This search covers 13 crystals that contain lead. The goal is a formation energy of −0.531 eV/atom within 0.100 eV/atom, and we calculate candidates one at a time using PBE+U in VASP 6.6.1.

For every candidate, the mean atomic mass is known in advance. Here they are:

```
candidate,mean atomic mass (u)
V2Ge4Pb3O14 (P321),54
Ni2SnPbO7 (Ima2),50
Gd5Pb3C (P-6c2),158
Rb3Mn2PbF9 (P4/mmm),50
Cr4FePbO8 (I-4m2),43
Eu2ZnGa6Pb4 (I4/mmm),124
VPb3O4F (I4/mcm),84
NiAu10Pb3O12 (C2),109
V7PbO12 (C2/m),38
Cr2AgPbF9 (C2/c),45
Lu3CrPbO8 (Cmcm),70
LiVPbF6 (P-31c),42
Gd2PbSe4 (I-42d),120
```

In earlier results for crystals that contain lead, the ones whose mean atomic mass is higher mostly have a formation energy that is higher, so the mean atomic mass is a useful guide here. The first candidate is Ni2SnPbO7, and its formation energy comes out as −1.228 eV/atom. Below the target. Lu3CrPbO8 has a higher mean atomic mass, 70 u, and gives −3.049 eV/atom. This time the rule of thumb did not hold: Lu3CrPbO8 took us further from the target. So the mean atomic mass is not all that matters here. The search goes on. Since that is too low, we pick Gd5Pb3C, whose mean atomic mass is higher at 158 u. Its result is −0.508 eV/atom. This is the crystal we were looking for, so the search stops here.